The question was at which strain along [1-100] under uniaxial stress the minimum direct gap of SiC (P-6m2) would reach 1.83 eV, within 0.01 eV, and we answered it with rev-vdW-DF2 calculations in VASP. Only the settings -2, -1, 0, +1 and +2 % are admissible for the calculations.

Our first try was at +1 %, which came out at 1.79 eV. The value was below the target, but a single point did not show the direction, so we tried +2 % next and got 1.75 eV. The linear estimate from the last two runs put the target at about 0.0 %, so we went to 0 %, the nearest available setting. That gave 1.82 eV. This was close enough to 1.83 eV, so no further runs were needed.

All of the runs from above are collected in the table below, first to last.

```
strain (%)  minimum direct gap (eV)
1                              1.79
2                              1.75
0                              1.82
```